The question is at which biaxial strain in the (010) plane the mean nearest-neighbour distance of Nb3CrN4 (Imm2) reaches 2.1331 Å, within 0.0008 Å. Calculations with PBEsol in the unnamed plane-wave code answer it. Runs are possible only at the following settings: -1.5, -1, -0.5 and 0 %.

The first run is made at 0 %. It gives 2.1389 Å. Status: the value is too high. Known relation: stretching a crystal usually moves its atoms apart. Next setting: -1 %. Result: 2.1278 Å. A linear estimate from the last two runs gives about -0.52 %. The closest setting available is -0.5 %. The run there gives 2.1334 Å. This lies within the tolerance. The search ends after three runs.